Sought here is the strain along [110] under uniaxial stress at which SnO2 (I4_1/amd) attains a volume per atom of 14.17 Å³, within 0.01 Å³, as calculated with PET-OMat-S in UPET. At present, runs can be set up at -3, -2, -1 and 0 % only.

The search begins at 0 %, which gives 14.20 Å³.

Because stretching a crystal usually gives it more volume, a value that is too high calls for a move toward -1 %. The run there gives 14.17 Å³. This lies within the tolerance, and the search ends here.